A maximum atomic spin moment of 1.7 μB, within 0.1 μB, is the target of this search among 9 crystals of space group P-1. For each candidate, the maximum atomic spin moment is obtained from a separate rev-vdW-DF2 calculation in VASP.

For each candidate, the volume per atom obtained in earlier calculations is shown below.

| candidate | volume per atom (Å³) |
|---|---|
| MnSb2F12 | 13.84 |
| CrSb2F12 | 13.53 |
| CuPbH12N2O6 | 8.06 |
| NiSb2F12 | 13.07 |
| CuSnH12N2O6 | 7.74 |
| ReTe2Cl12 | 26.75 |
| CuSiH12N2O6 | 6.83 |
| CuGeH12N2O6 | 7.17 |
| CrBr2 | 26.14 |

Earlier results for crystals of space group P-1 show that those with a larger volume per atom mostly have a larger maximum atomic spin moment. This is used to guide the choice of candidates. As the first candidate, CuPbH12N2O6 is calculated, and its maximum atomic spin moment comes out as 0.6 μB. This result is below the target, so a crystal with a larger volume per atom is taken next: MnSb2F12, whose volume per atom is 13.84 Å³. It gives 4.5 μB. This result is above the target, so a crystal with a smaller volume per atom is taken next: NiSb2F12, whose volume per atom is 13.07 Å³. It gives 1.7 μB. The search ends here, since this crystal reaches the target of 1.7 μB within the tolerance after three runs.